# Matching a desired elastic constant C11 within a set of crystals that contain titanium

The task is to find, among 10 crystals that contain titanium, a crystal whose elastic constant C11 is 60.6 GPa, allowing a deviation of 9.0 GPa. We calculate the candidates one after another with MACE-MPA-0 in MACE 0.3.16. Earlier calculations have already given the volume per atom of every candidate. These values are collected in the following table.

```
candidate   structure  volume per atom (Å³)
Ti2CoCuSb2        R3m                  17.5
TiBe2GeO6          R3                   9.7
TiCo8Mo3        P-4m2                  12.2
TiTa6SiC4       P-6m2                  13.2
TiNbSi4        I4/mmm                  16.5
Ba2TiTe4       I4/mmm                  36.6
TiNi4Si3           R3                  11.8
TiP         rock salt                  15.0
NaTi2AsC         P4mm                  19.9
Ti6AgIr          Pm-3                  16.0
```

To choose among the candidates, we can draw on earlier results for crystals that contain titanium. In these, crystals with a larger volume per atom mostly have a lower elastic constant C11.

We begin with Ti6AgIr. Its elastic constant C11 comes out as 178.4 GPa. Because this is too high, the next run is for Ti2CoCuSb2, a crystal with a larger volume per atom (17.5 Å³). It yields 197.3 GPa. Here the rule of thumb fails: the result for Ti2CoCuSb2 is further from the target. The volume per atom is a useful guide, but not a complete one. Since the value is too high, the next candidate should have a larger volume per atom. We take NaTi2AsC (19.9 Å³) and find 108.8 GPa. The result lies above the target. We therefore turn to Ba2TiTe4, which has a larger volume per atom of 36.6 Å³, and obtain 60.1 GPa. With this result we have found the crystal we were looking for, and no further candidates need to be examined.